At what pressure does the lattice parameter b of Sc2Bi2Te3Se3 (Cm) reach 3.850 Å, to within 0.006 Å? We answer this with PBE+D3(BJ) calculations in the unnamed plane-wave code. Since calculations could be done at 0, 1.5, 3 and 6 GPa only, the question must be answered among these values.

The first run, at 0 GPa, gives 3.892 Å.

At present the result is too high. We know that pressure usually shortens the lattice parameters, and this points towards 1.5 GPa. That setting gives 3.848 Å.

That is close enough to 3.850 Å, and the search stops after two runs.